# Finding the share of In replaced by Ga that gives Al2In3As4P (Cm) a wanted density

We want the density of Al2In3As4P (Cm) to be 4.399 g/cm³, within 0.020 g/cm³, and vary the share of In replaced by Ga to get there. The calculations use PBE in VASP 6.6.1. The available settings are 0, 33.3, 66.7 and 100 %. Runs at other values are not possible.

Run 1 is at 100 %. It gives 4.274 g/cm³. First run: extreme setting, value too low. Only the settings on one side remain, so 33.3 % comes next. Result: 4.513 g/cm³. Drawing a straight line through the last two points puts the target near 65 %. We run at 66.7 %, the closest setting, and get 4.401 g/cm³. That is close enough to the target 4.399 g/cm³, and the search ends after three runs.